The task is to find which of 10 crystals that contain mercury has an effective electron mass of 0.18 mₑ, within 0.01 mₑ. We calculate the effective electron mass one candidate at a time with r2SCAN in VASP. Earlier calculations supply the minimum direct gap for every candidate. The table collects these values.

<table>
<tr><th>candidate</th><th>structure</th><th>minimum direct gap (eV)</th></tr>
<tr><td>Hg2IF</td><td>I4mm</td><td>3.0</td></tr>
<tr><td>Mg5HgTe6</td><td>Cm</td><td>2.1</td></tr>
<tr><td>MgHgSe2</td><td>P6_3mc</td><td>0.6</td></tr>
<tr><td>Mg5HgSe2S4</td><td>P3m1</td><td>1.7</td></tr>
<tr><td>Be2Hg2SeS3</td><td>P3m1</td><td>0.8</td></tr>
<tr><td>Mg2Cd3Hg3S8</td><td>P222</td><td>1.3</td></tr>
<tr><td>Mg3HgTe2S2</td><td>P3m1</td><td>1.0</td></tr>
<tr><td>Zn4HgTe5</td><td>I-4</td><td>1.3</td></tr>
<tr><td>ZnCd4HgTe6</td><td>Pm</td><td>0.8</td></tr>
<tr><td>Ag2HgSiTe3Se</td><td>Cm</td><td>0.4</td></tr>
</table>

Earlier results show a trend within crystals that contain mercury. A larger minimum direct gap mostly comes with a larger effective electron mass, which points to the next candidate.

First, Hg2IF yields 0.70 mₑ. The result exceeds the target. We move to a smaller minimum direct gap and take Be2Hg2SeS3 (0.8 eV), which yields 0.15 mₑ. Below target. Next comes Mg3HgTe2S2, with a larger minimum direct gap (1.0 eV), and the result is 0.17 mₑ. The result lies within the tolerance, so this is the crystal we look for, found after three runs.